### Finding the number of layers that gives AuBr (P4_2/ncm) a set minimum direct gap

Find, with PBE+D3 in GPAW 26.7.0, the number of layers that gives AuBr (P4_2/ncm) a minimum direct gap of 1.69 eV within 0.02 eV. The geometries come from an earlier relaxation with r2SCAN+D3(BJ). Only the settings 1, 2, 3 and 4 layers are available for runs.

First, at 3 layers, the result is 1.75 eV. This is too high. To find the direction, a second run at 1 layer gives 2.21 eV. Reversing direction, the run at 4 layers gives 1.69 eV. The target of 1.69 eV is met within the tolerance, and the search stops here.